## Selecting from crystals of space group Fm-3m a crystal with a chosen electron mean free path at 300 K

Among 14 crystals of space group Fm-3m, we look for one whose electron mean free path at 300 K is 4.9 nm, to within 0.4 nm. Each candidate is calculated in turn with r2SCAN, using the unnamed code.

We begin from the Drude plasma energy of the candidates, available from earlier calculations and listed below.

```
candidate	Drude plasma energy (eV)
VMo3	7.53
Nb3Mo	8.62
TaMo3	7.43
TaNb3	8.95
Ta3W	8.37
SrMg3	4.45
NbMo3	7.77
TiMo3	7.43
Nb3W	8.60
YMg3	4.70
LaMg3	4.15
CaMg3	5.01
Nb3Ru	5.89
V3W	7.86
```

Within crystals of space group Fm-3m, earlier results show a higher Drude plasma energy mostly paired with a shorter electron mean free path at 300 K, and this is what guides the choice here.

1. The search starts with VMo3. Its electron mean free path at 300 K is 16.0 nm.
2. This is too high, so the next candidate should have a higher Drude plasma energy: Nb3Mo, with a Drude plasma energy of 8.62 eV. It gives 4.9 nm.

Since the result is within the tolerance, the search has found its crystal.